Crystals that contain barium screened by volume per atom

Task: among 15 crystals that contain barium, find one whose volume per atom is 17.0 Å³, within 0.4 Å³. The volume per atom comes from PBEsol calculations in Quantum ESPRESSO 7.5, done one at a time.

The candidates and their known mean atomic masses are as follows.

\begin{tabular}{lrr}
\hline
candidate & structure & mean atomic mass (u) \\
\hline
Ba2NaBrO6 & Fm-3m & 47.35 \\
Ba2HN & R-3m & 72.42 \\
Ba3Mn2IrO9 & R3m & 57.21 \\
Ba2Hf2S5O & I4/mmm & 80.79 \\
Ba3NaN & P6\_3/mmc & 89.80 \\
Rb2BaMgP2O8 & P-3m1 & 37.32 \\
Ba2TiMoO6 & Fm-3m & 51.45 \\
BaAlBO3F2 & P-62c & 32.64 \\
BaPbO3 & P6\_3/mmc & 78.51 \\
BaPt2 & cubic Laves & 175.83 \\
Ba3Nb2PbO9 & P-3m1 & 63.27 \\
BaCuSF & P4/nmm & 62.98 \\
BaAg2O2 & I4\_1/amd & 77.01 \\
Ba3Mn2RhO9 & R3m & 51.25 \\
Ba3Nb2O8 & R-3m & 55.83 \\
\hline
\end{tabular}

Previous results for crystals that contain barium suggest a link: a higher mean atomic mass mostly comes with a larger volume per atom. The choice of candidates follows this.

BaAlBO3F2 is calculated first. The result is 12.0 Å³.

The value lies below the target, so the next candidate needs a higher mean atomic mass. Ba3Nb2O8, with 55.83 u, gives 17.1 Å³.

That settles it: this is the crystal that was looked for.